Finding the pressure that gives NbB2 (P6/mmm) the wanted longitudinal speed of sound

At which pressure does the longitudinal speed of sound of NbB2 (P6/mmm) reach 9.394 km/s, within 0.010 km/s? I ran PBEsol calculations in VASP to find out. For this check, the available settings are 0, 2, 4, 6 and 8 GPa, so the answer has to come from one of those.

The first calculation, at 0 GPa, gives 9.249 km/s. The value from the first run is too low, and that run used the end setting of the range. So the only settings worth trying are on the opposite side. With 2 GPa the result is 9.325 km/s. The last two runs, joined by a straight line, hit the target at roughly 3.8 GPa. 4 GPa is the nearest setting I can use, and it gives 9.399 km/s. That meets the target of 9.394 km/s within the tolerance. The search is finished.